The task is to pick, from 11 crystals of three elements, a crystal whose volume per atom is 26.552 Å³, within 1.000 Å³. The volume per atom is computed with AM05 in Quantum ESPRESSO, one candidate after another.

The mean atomic mass is already known for every candidate, as listed below.

```
candidate         structure  mean atomic mass (u)
Li2AlPd               F-43m                 36.82
ZrTi4N5                I4/m                 35.27
Ag2HgSn               F-43m                133.76
Ba2PI                  R-3m                108.13
SnPbO3                 P4mm                 74.78
CsPbBr3    cubic perovskite                115.96
Cd6TeS5                P3m1                 80.20
LaClO                P4/nmm                 63.45
Li2AlPt               F-43m                 58.99
Cd2SeS                P-4m2                 83.96
Cd3Hg2Te5               R3m                137.64
```

In crystals of three elements, the mean atomic mass and volume per atom have tended to move together in earlier results: a higher mean atomic mass mostly means a larger volume per atom. That guides the search.

I started with Li2AlPd, whose volume per atom comes out as 13.774 Å³. That falls short, so the next candidate is SnPbO3, with a higher mean atomic mass of 74.78 u. Its result is 13.834 Å³. This is too low. Going to a higher mean atomic mass leads to Ba2PI, at 108.13 u, which gives 39.895 Å³. A straight line through the last two results puts the target at a mean atomic mass of about 91.06 u. Of the remaining candidates, Cd2SeS is closest, at 83.96 u, and it gives 26.593 Å³. This crystal matches the target within tolerance, which ends the search.